Search of crystals of four elements for a wanted transverse speed of sound

Calculations with PBE in VASP 6.6.1 were used to find, among 11 crystals of four elements, one whose transverse speed of sound is 1.2 km/s, within 0.1 km/s. One candidate was calculated at a time. The table below gives the mean nearest-neighbour distance for each candidate, as obtained in earlier calculations.

| candidate | mean nearest-neighbour distance (Å) |
|---|---|
| Cd4TeSeS2 (Pm) | 2.62 |
| Zn6BeCdS8 (P-42m) | 2.30 |
| MgSc2SiO6 (P-6m2) | 1.89 |
| YAlIn2N4 (Cmmm) | 2.22 |
| Zr2TeSO2 (P2_1) | 2.31 |
| Ga2InCuO4 (P-6m2) | 2.00 |
| Be2Hg2SeS3 (P3m1) | 2.29 |
| ScCuSO (Pmm2) | 2.12 |
| CaMgAsI (Pmm2) | 2.76 |
| YGaH2O4 (Pm) | 1.44 |
| LiTa2AgO6 (Cmmm) | 2.10 |

For crystals of four elements, a larger mean nearest-neighbour distance has been found in earlier results to go mostly with a lower transverse speed of sound. The choice was guided by this.

The first calculation was done for YAlIn2N4 and gave a transverse speed of sound of 3.6 km/s. Too high a result was obtained, and the next candidate, CaMgAsI, was picked for its larger mean nearest-neighbour distance of 2.76 Å. Its result is 1.2 km/s. This agrees with the target of 1.2 km/s within the tolerance, and the search was concluded with this crystal. In total, two runs were made.